The target is an ionisation energy of 4.765 eV, within 0.040 eV. There are 13 films that contain aluminium to choose from. Each is calculated in turn with PBE in VASP.

Earlier calculations give the band gap of each candidate. The table lists these values.

\begin{tabular}{lrrr}
\hline
candidate & crystal structure & film & band gap (eV) \\
\hline
AlIn4Sb3As2(11-20) & R3m & 6.8 Å & 0.3 \\
Al2Ga2InAs5(11-20) & R3m & 6.2 Å & 0.4 \\
ScAlIn2N4(010) & Cm & 3.4 Å & 1.6 \\
Y2ScAlN4(11-20) & R-3m & 6.6 Å & 1.3 \\
AlGa2As3(100) & Imm2 & 6.1 Å & 0.4 \\
AlGa3Sb2As2(11-20) & P3m1 & 8.4 Å & 1.1 \\
Al2Ga3Sb5(11-20) & – & 9 Å, Sb at the surface & 0.7 \\
Al2SbP(11-20) & R3m & 4.1 Å & 1.9 \\
NaLiAl2S4(11-20) & P3m1 & 9.6 Å & 2.3 \\
InAlSb2(11-20) & P3m1 & 6.8 Å & 0.5 \\
Al2GaSb2As(11-20) & P3m1 & 4.3 Å & 1.5 \\
Al2InP3(010) & – & 12 Å, P at the surface & 1.1 \\
AlInO3(010) & Cc & 9.2 Å & 2.0 \\
\hline
\end{tabular}

We choose candidates using a trend in earlier results for films that contain aluminium. In these, the ionisation energy is mostly higher when the band gap is larger.

1. The search begins with Al2InP3(010). Its ionisation energy is 5.531 eV.
2. Since the value is too high, we move to a smaller band gap. The candidate is Al2Ga2InAs5(11-20) (0.4 eV), which gives 5.131 eV.
3. This is too high, so the next candidate has a smaller band gap: AlIn4Sb3As2(11-20), with 0.3 eV. It gives 4.779 eV.

This matches the target of 4.765 eV. The search stops with this crystal.